At what biaxial strain in the (001) plane does the strain normal to the plane of HfTiN2 (Pmmn) come to 0.5 %, within 0.1 %? I answered this with PBE calculations in VASP 6.6.1. The calculations were limited to the settings -1.5, -0.75, +0.75 and +1.5 %. Any answer therefore refers to one of these values rather than to a point in between.

The search began with a run at +0.75 %, giving -0.5 %.

It is known that a crystal that is stretched in a plane usually gets thinner across it. As the result up to this point was too low, this pointed towards -1.5 %, which gave 1.0 %.

The last two runs, joined by a straight line, point to about -0.75 %. At -0.75 %, the closest setting to that, the value is 0.5 %.

This is close enough to 0.5 % to meet the tolerance, and so the search ended.